The question addressed here is which biaxial strain in the (001) plane gives SiC (zinc blende) a minimum direct gap of 4.34 eV, with a tolerance of 0.01 eV. The answer is obtained from PBEsol calculations in VASP. Calculations are available only at the following settings: 0, +1.5, +3 and +4.5 %.

An initial calculation at 0 % yields 4.44 eV.

With the first run placed at the limit of the range and its value above the target, the choice of direction is fixed. The workflow proceeds to +3 %, for which the result is 4.34 eV. This result is within the tolerance, and the search ends after two runs.